### Screening of crystals that contain molybdenum for minimum direct gap

The task is to identify which of 12 crystals that contain molybdenum has a minimum direct gap of 1.34 eV, within 0.03 eV. The minimum direct gap is calculated for one candidate at a time with LDA in CP2K 2026.2. The candidates and their volume per atom, as obtained in earlier calculations, are listed in the table below.

\begin{tabular}{lr}
\hline
candidate & volume per atom (Å³) \\
\hline
Mo2Te3Se (P3m1) & 23.41 \\
Mo2SeS3 (C2/m) & 17.62 \\
Mo2SeS3 (Pm) & 17.51 \\
Mo4Te7Se (P3m1) & 24.10 \\
Mo4Te7S (Pm) & 23.90 \\
Mo2TeSe3 (P3m1) & 20.86 \\
ZnMoO4 (I4\_1/a) & 10.47 \\
MoTe2 (R3m) & 24.89 \\
Mo2TeS3 (P3m1) & 18.65 \\
Mo4Se5S3 (Cm) & 18.69 \\
Mo4Te4Se3S (Cm) & 22.00 \\
Mo2SeS3 (P2\_1/m) & 17.67 \\
\hline
\end{tabular}

Among crystals that contain molybdenum, a larger volume per atom has in earlier results mostly gone with a smaller minimum direct gap. The choice of candidates is guided accordingly.

For Mo2TeSe3, the first candidate, the calculated minimum direct gap is 1.13 eV. The result lies below the target, so Mo2SeS3 (P2_1/m) is taken next because of its smaller volume per atom of 17.67 Å³. It gives 1.32 eV. This is the crystal in question, and no further candidates are examined.